The question is which pressure brings the lattice parameter c of Zr2Pb4Sb2O13 (Imm2) to 10.5595 Å, within 0.0100 Å. Calculations with r2SCAN in VASP answer it. Runs are possible only at 0, 3, 6 and 9 GPa.

The search starts at 0 GPa. The result is 10.6931 Å. So far the result is too high. Since pressure usually shortens the lattice parameters, the next setting is 3 GPa. It gave 10.6248 Å. The linear estimate from the last two runs is about 5.9 GPa. The closest setting on offer is 6 GPa. The result is 10.5611 Å. This meets the target of 10.5595 Å within the tolerance. The search stops after three runs.

Below is the full list of runs, from first to last.

```
pressure (GPa)    c (Å)
0               10.6931
3               10.6248
6               10.5611
```